Which of 10 films with (010) faces has an ionisation energy of 4.94 eV, within 0.05 eV? The ionisation energy is calculated for one candidate at a time with PBE in GPAW. Structural relaxation was done beforehand with PBEsol, a different method from that of the calculations themselves. The following values of band gap come from earlier calculations on the candidates.

```
candidate          crystal structure    film  band gap (eV)
Ga2AsN(010)                       Cm  10.7 Å            1.4
Zn5SeS4(010)                      Cm   5.7 Å            2.3
AlGa4InAs2P4(010)                 Cm  17.8 Å            0.8
In4SbAsP2(010)                    Cm  10.7 Å            0.9
Hg2SeS(010)                       Cm  10.6 Å            0.8
GaInAsP(010)                      Pm  14.2 Å            1.1
Ge3Sn2Te3Se2(010)                 Cm   4.2 Å            0.6
LiC(010)                        Immm   7.2 Å            2.8
Al2In3As2P3(010)                  Cm   8.2 Å            1.3
SnSiO4(010)                     Cmmm   6.4 Å            1.6
```

For films with (010) faces, earlier results suggest that the ionisation energy is mostly higher where the band gap is larger. The choice of candidates follows this trend.

First, Al2In3As2P3(010) is calculated. Its ionisation energy is 5.18 eV. Since the value is too high, the search turns to a smaller band gap, choosing GaInAsP(010) (1.1 eV). It gives 4.95 eV. That matches the target of 4.94 eV, and the search stops with this crystal.